I was looking for one among 11 crystals that contain phosphorus with an estimated Vickers hardness of 3.55 GPa, to within 0.10 GPa. Each candidate was calculated in turn in the unnamed code using r2SCAN.

For each candidate, the bulk modulus from earlier calculations is shown in the table.

```
candidate    structure  bulk modulus (GPa)
In3SbP2          I-4m2                58.3
In3Sb2P          I-4m2                48.7
In2AsP            P3m1                62.9
Al2Ga4As3P3         P1                80.8
Al5GaP3N3         P3m1               122.4
In3AsPN           P3m1                73.8
Al2In2As3P          Pm                69.1
In3AsP2           Imm2                64.6
GaIn2P3           P3m1                72.7
Al2Ga2As3P        Fmm2                77.7
AlInP2           I-42d                79.3
```

For crystals that contain phosphorus, a higher bulk modulus had mostly gone with a higher estimated Vickers hardness in earlier results. I chose candidates with that in mind. The first candidate was Al2In2As3P, and its estimated Vickers hardness came out as 5.68 GPa. The result was above the target, so the next candidate needed a lower bulk modulus. I chose In3Sb2P (48.7 GPa), which gave 3.62 GPa. With this crystal inside the tolerance, the search was complete after two runs.